Finding which of the crystals that contain selenium reach a wanted minimum direct gap

This section asks which of 15 crystals that contain selenium reaches a minimum direct gap of 1.473 eV, to within 0.040 eV. Candidates are calculated one by one with GLLB-SC in GPAW 26.7.0. Each crystal structure had first been relaxed using r2SCAN+rVV10.

The table below gives the known mean atomic mass for every candidate.

```
candidate	structure	mean atomic mass (u)
Pb2TeSe	Pmn2_1	155.24
Ge5Sn3Se4S4	Pm	72.71
SnPbSeS	Amm2	109.24
HfSn2Se3S3	Cm	83.22
Pb2TeSe	P2_1/m	155.24
GeSnSeS	Pm	75.59
ScGe2SbSe5	P3m1	78.54
B2Se3	R-3c	51.71
Se2C	rutile	56.65
Mo2TeSe2S	P3m1	84.92
Ge4Se3S	Pm	69.94
Ge3SnTeSe3	Pm	87.64
Ge2Sn2Te3Se	Pm	105.56
W2Mo2Se7S	P3m1	95.37
Sn2SeS	Pmc2_1	87.11
```

Among crystals that contain selenium, a higher mean atomic mass mostly goes with a smaller minimum direct gap, as earlier results show. The search uses this to choose the next candidate.

The search starts with Ge4Se3S, which gives 1.629 eV. Since the result is too high, ScGe2SbSe5 is chosen next for its higher mean atomic mass of 78.54 u. It yields 1.109 eV. Line through the last two results: mean atomic mass ≈ 72.52 u. Nearest candidate left is Ge5Sn3Se4S4 at 72.71 u. It gives 1.612 eV. The result is above the target. The next candidate, GeSnSeS, has a higher mean atomic mass of 75.59 u and gives 1.464 eV. With this result, the target of 1.473 eV is met within the tolerance. The crystal sought has thus been found.